### Search over strain along [0001] under uniaxial stress for a chosen volume per atom of Y2SeO2 (P-3m1)

For Y2SeO2 (P-3m1), the strain along [0001] under uniaxial stress is varied until the volume per atom reaches 16.71 Å³ within 0.02 Å³. All runs use PBEsol in GPAW. The set of permitted settings is limited to -2, -1, 0, +1 and +2 %.

The search starts at +2 %, where the result is 16.97 Å³.
+1 % is chosen next because the value is too high and stretching a crystal usually gives it more volume. The calculation returns 16.88 Å³.
From the last two runs, a linear estimate places the target at about −0.9 %. At −1 %, the nearest setting available, the result is 16.72 Å³.
That lies within the tolerance, which ends the search.